The question is at which biaxial strain in the (0001) plane the density of TiCd2GeO6 (R3) reaches 6.20 g/cm³, within 0.01 g/cm³. Calculations with PBE in VASP 6.6.1 are used to answer it. No settings other than -2, -1, 0, +1 and +2 % could be computed in this series.

Starting at 0 %, the calculation yielded 6.07 g/cm³.

Since the value so far is too low and stretching a crystal usually lowers its density, the search continued with −2 %. This run gave 6.20 g/cm³.

This result falls within the accepted tolerance around the target of 6.20 g/cm³. No further setting was tested.